### Finding the pressure that gives YRh (CsCl type) the wanted lattice parameter a

At which pressure does the lattice parameter a of YRh (CsCl type) come to 3.42 Å, within 0.01 Å? Calculations with SevenNet-l3i5 in SevenNet answer this. For this exercise, the available settings are limited to 0, 2, 4 and 8 GPa.

The search begins at 8 GPa, which gives 3.37 Å. So far the result is too low, and it is known that pressure usually shortens the lattice parameters. The search therefore continues with 4 GPa and obtains 3.40 Å. From a linear estimate based on the last two runs, the target lies near 1.3 GPa. The closest setting we can use is 2 GPa, giving 3.42 Å. That is close enough to 3.42 Å to lie within the tolerance, so the search stops after three runs.